Screening crystals of space group P1 by effective hole mass

Among 11 crystals of space group P1, we seek one whose effective hole mass is 0.22 mₑ within 0.03 mₑ, calculating candidates one by one with PBEsol in VASP.

The band gap of every candidate is already known from previous calculations. The values are as follows.

| candidate | band gap (eV) |
|---|---|
| Si22GeSn | 0.37 |
| Ba3SrSn4O8 | 1.46 |
| Zn4SiGe2SnN8 | 1.66 |
| MgZnCd2Te2Se2 | 1.04 |
| Ga6Sb2AsP3 | 0.50 |
| AlGa5As4P2 | 1.00 |
| GaIn3S6 | 1.12 |
| Ba2SeS3 | 1.04 |
| Ga4InAs2P3 | 0.97 |
| AlGa2In2As5 | 0.36 |
| Si10Ge5Sn | 0.36 |

In earlier results for crystals of space group P1, the band gaps and effective hole masses have mostly risen together, a larger band gap usually meaning a larger effective hole mass. The selection follows this pattern. Starting with AlGa5As4P2, one obtains an effective hole mass of 0.15 mₑ. This is too low, so a crystal with a larger band gap is taken next: GaIn3S6, whose band gap is 1.12 eV. It gives 0.64 mₑ. This is too high, so a crystal with a smaller band gap is taken next: MgZnCd2Te2Se2, whose band gap is 1.04 eV. It gives 0.22 mₑ. As the value lies within the tolerance of the target, this crystal is the one sought, found after three runs.